We search 11 crystals of two elements for a maximum zone-centre phonon frequency without LO shift of 341.7 cm⁻¹, within 5.0 cm⁻¹. Each candidate is calculated in turn with PET-OMAD-S in UPET. For each candidate, the mean nearest-neighbour distance from earlier calculations is shown in the table.

```
candidate	structure	mean nearest-neighbour distance (Å)
Pt3Si2	P-3m1	2.46
V3Cu	Cu3Au type	2.61
Bi4S3	R-3m	2.87
Ni3Se2	R32	2.34
V2Sn	I4/mmm	2.63
Ge3Sn	P3m1	2.52
ZrAl3	Cu3Au type	2.88
TiSi2	Cmcm	2.49
ZnAl	WC type	2.81
NbW	CsCl type	2.78
Pt3Pb	Cu3Au type	2.88
```

Earlier data on crystals of two elements show a trend. A larger mean nearest-neighbour distance mostly comes with a lower maximum zone-centre phonon frequency without LO shift.

V2Sn is calculated first. The maximum zone-centre phonon frequency without LO shift is 273.3 cm⁻¹. This is too low. A crystal with a smaller mean nearest-neighbour distance is next: Pt3Si2, with 2.46 Å. It gives 338.7 cm⁻¹. This crystal is the one that was looked for.